To find the strain along [1-100] under uniaxial stress at which the volume per atom of NaSn2As2 (R-3m) comes to 25.647 Å³ within 0.010 Å³, we ran PET-MAD-S 1.6 calculations in UPET. The possible settings were -1.5, -0.75, 0, +0.75 and +1.5 %, and runs were restricted to these.

At 0 %, the first calculation gave 25.619 Å³. Because stretching a crystal usually gives it more volume and the last result was too low, the next setting followed directly: +1.5 %. Its run gave 25.776 Å³. The target was bracketed by 0 % and +1.5 %. We ran +0.75 % next, between the two, and obtained 25.690 Å³. We found no setting that hit 25.647 Å³ within the tolerance. The neighbouring settings 0 % and +0.75 % fell on either side of it, and the closer result came from 0 %, at 25.619 Å³. A straight line through both results crossed the target near +0.30 %.

Below, the runs described so far are listed in the order they were carried out.

```
strain (%),volume per atom (Å³)
0,25.619
1.5,25.776
0.75,25.690
```